## Sc2O3 (R-3c): share of Sc replaced by Al required for a specified Young's modulus

Calculations with MACE-MPA-0 in MACE 0.3.16 are used to find the share of Sc replaced by Al at which Sc2O3 (R-3c) has a Young's modulus of 273 GPa, within 5 GPa. Only the settings 0, 25, 50, 75 and 100 % are supported for runs.

The search starts at 50 %, where the result is 259 GPa.

This is too low, and one run does not show which way to go. A second run at 0 % gives 213 GPa.

The last two runs define a straight line that meets the target at about 65 %. The nearest possible setting, 75 %, yields 285 GPa.

Between 50 % and 75 % the result passes the target of 273 GPa, but both values stay outside the tolerance and no further setting is available. The best result is 285 GPa, at 75 %. A straight line through the two results reaches the target at about 63 %.